# Adjusting biaxial strain in the (100) plane to reach a target volume per atom in Zr2Hf3N5 (Immm)

At which biaxial strain in the (100) plane does the volume per atom of Zr2Hf3N5 (Immm) come to 11.40 Å³, to within 0.03 Å³? This question is addressed through r2SCAN calculations carried out in VASP. Calculations can be carried out only at the following settings: -2, -1, 0, +1 and +2 %.

The initial run was made at 0 % and produced 11.71 Å³.

It is established that stretching a crystal usually gives it more volume. Given that the value so far is too high, the next setting to examine is −2 %, and its result is 11.41 Å³. This lies within the tolerance of the target, and the search is concluded after two runs.